A target band gap among crystals that contain hafnium

The task: find one of 12 crystals that contain hafnium whose band gap is 0.66 eV, within 0.03 eV. We calculate candidates one by one with WC in FLEUR. All structures are first relaxed with PBE+D3(BJ). Only then do we compute the values. The mean atomic mass needs no new calculation. The table shows it for each candidate.

| candidate | mean atomic mass (u) |
|---|---|
| HfSe2 (CdI2 type) | 112 |
| ZrHf3S8 (P-3m1) | 74 |
| HfPtS4 (P2/m) | 84 |
| HfSn3Se8 (P-3m1) | 97 |
| HfTe2 (CdI2 type) | 145 |
| HfSeS (P3m1) | 97 |
| HfS2 (CdI2 type) | 81 |
| Hf5Se8S2 (P3m1) | 106 |
| HfPtSe4 (P2/m) | 115 |
| ZrHfSe2S2 (Pm) | 82 |
| ZrHfS4 (P2/m) | 66 |
| HfSnS4 (C2/m) | 71 |

The choice follows a trend from earlier results for crystals that contain hafnium: a higher mean atomic mass mostly comes with a smaller band gap.

1. We start with HfSnS4. The result is 0.00 eV.
2. Below the target. Next comes ZrHfS4, with a lower mean atomic mass of 66 u. It gives 0.64 eV.

That matches the target of 0.66 eV, and we stop here after two runs.